# Finding the biaxial strain in the (001) plane that sets the volume per atom of Bi2Sb2Te3Se3 (Pm)

The target is a volume per atom of 30.71 Å³ for Bi2Sb2Te3Se3 (Pm), with a tolerance of 0.02 Å³. The biaxial strain in the (001) plane is varied, and each setting is calculated with PET-MAD-S 1.6+D3(BJ) in UPET. Only the values -1.5, -1, -0.5 and 0 % can be sampled in the calculations.

At 0 %, the first run gives 30.95 Å³. The value is too high at this point. We moved to -0.5 %, since stretching a crystal usually gives it more volume. The new value is 30.82 Å³. The last two runs, joined by a straight line, point to about -0.92 %. At -1 %, the nearest available setting, the result is 30.70 Å³. This is within the tolerance of the target. The search ends here.